For LiNbO3 (R-3), we search for the share of Li replaced by Na that gives a lattice parameter a of 5.29 Å, with a tolerance of 0.01 Å. The calculations use PBE in VASP. The settings we are able to run are 0, 25, 50, 75 and 100 %, and no others.

Our starting point is 100 %, with a result of 5.38 Å.

The first run, at the outermost setting, gave a value that is too high. With that, the search can only move in one direction. Next comes 50 %, with a result of 5.32 Å.

A linear estimate from the last two runs points to about 25 %. We take 25 %, the closest available setting, and get 5.28 Å.

This is within the tolerance of the target, so the search stops here.